We sought, among 12 crystals of space group P-3m1, a crystal with a bulk modulus of 165.1 GPa, within 6.0 GPa. The bulk modulus was calculated for one candidate at a time with PBEsol in the unnamed code. The table below gives the volume per atom of each candidate, taken from earlier calculations.

```
candidate   volume per atom (Å³)
Ce2ZrSe6                   24.83
TiAl2W3C2                  13.09
Ce2ZrS6                    21.48
Ce2YO3                     14.39
In3Rh2                     18.87
AgPtBi2                    23.84
Ba2Ag2BiAs                 29.41
VWN2                        9.20
Cd3SeS2                    20.51
Bi2Se3                     29.12
CuAu5Sn6                   21.78
SnPb2S3                    25.02
```

The choice of the next candidate draws on earlier results for crystals of space group P-3m1, in which a larger volume per atom was mostly accompanied by a lower bulk modulus.

1. Starting with Ba2Ag2BiAs, the calculated bulk modulus is 45.1 GPa.
2. This is too low, so a crystal with a smaller volume per atom was chosen next: CuAu5Sn6, with a volume per atom of 21.78 Å³. It gives 90.5 GPa.
3. A linear estimate from the two most recent results places the target near a volume per atom of 9.24 Å³. The nearest remaining candidate is VWN2, with 9.20 Å³, which yields 380.8 GPa.
4. Joining the last two points by a straight line suggests a volume per atom of roughly 18.55 Å³. We therefore calculated In3Rh2 (18.87 Å³), the closest of those left, obtaining 132.0 GPa.
5. The result is under the target, so we moved to Ce2YO3, a crystal with a smaller volume per atom (14.39 Å³). Its value is 163.1 GPa.

This crystal is therefore the one sought, and the search ends here.